## Searching sheets that contain silicon for a given band gap

Take 12 sheets that contain silicon. We're looking for a band gap of 1.326 eV, to within 0.100 eV. We compute one candidate at a time, with PBE in GPAW. First, the mean nearest-neighbour distance of each candidate. These come from earlier calculations.

<table>
<tr><th>candidate</th><th>mean nearest-neighbour distance (Å)</th></tr>
<tr><td>Si5GeP6</td><td>2.2903</td></tr>
<tr><td>Si2Ge4As3P3</td><td>2.3731</td></tr>
<tr><td>SiS2</td><td>2.1491</td></tr>
<tr><td>SiGe5P6</td><td>2.3465</td></tr>
<tr><td>Si3GeC4</td><td>1.8013</td></tr>
<tr><td>SiTe2</td><td>2.7256</td></tr>
<tr><td>SiSnTeSeS2</td><td>2.4834</td></tr>
<tr><td>SiGeAsP</td><td>2.3511</td></tr>
<tr><td>Si2Sn2Te3SeS4</td><td>2.5006</td></tr>
<tr><td>CdSiCl6</td><td>2.2984</td></tr>
<tr><td>CrSiTeS2</td><td>2.2963</td></tr>
<tr><td>Mg2SiSe6S</td><td>2.4104</td></tr>
</table>

In sheets that contain silicon, earlier results link the two the other way round. A larger mean nearest-neighbour distance mostly means a smaller band gap. We let that steer the choice. For SiS2, the band gap is 3.406 eV. That's our starting point. That's above the target. We go for a larger mean nearest-neighbour distance: Si2Sn2Te3SeS4, with 2.5006 Å. Result: 0.000 eV. Put a straight line through the last two results. It puts the target at a mean nearest-neighbour distance of about 2.3638 Å. Of those left, Si2Ge4As3P3 comes closest, at 2.3731 Å. It gives 1.441 eV. Draw a straight line through the last two results. Target at a mean nearest-neighbour distance of about 2.3833 Å. So we take Mg2SiSe6S, whose mean nearest-neighbour distance is 2.4104 Å. That gives 1.386 eV. That is close enough to 1.326 eV. We are done after four runs.